## Finding the biaxial strain in the (10-10) plane that gives TiOsP (P-62m) the wanted volume per atom

At which biaxial strain in the (10-10) plane does the volume per atom of TiOsP (P-62m) reach 13.65 Å³, within 0.03 Å³? To answer this I ran calculations with PET-OMat-S in UPET. Only the settings -3, -2, -1 and 0 % can be run, and no values in between.

At −2 %, the first calculation gave 13.71 Å³. It is known that stretching a crystal usually gives it more volume. As the value was too high, the next run used −3 %, and the result was 13.54 Å³. The target of 13.65 Å³ falls between the results for the neighbouring settings −3 % and −2 %. Since neither result is within the tolerance, no setting qualifies. The best available is −2 %, with 13.71 Å³, and a linear estimate between the two results gives about −2.4 %.